Pressure as a control parameter for the lattice parameter c of Sn3PbS4 (R-3m)

Calculations at the PBE level with Quantum ESPRESSO 7.5 were used to find the pressure for which the lattice parameter c of Sn3PbS4 (R-3m) equals 40.0842 Å to within 0.0600 Å. Only the settings 0, 1.5, 3, 4.5 and 6 GPa could be sampled in the calculations.

At 1.5 GPa, a value of 40.4318 Å was obtained.

The value obtained so far was too high. Since pressure usually shortens the lattice parameters, the search moved to 3 GPa, which gave 40.1106 Å.

The deviation from the target of 40.0842 Å is smaller than the tolerance, and the search was stopped at this point.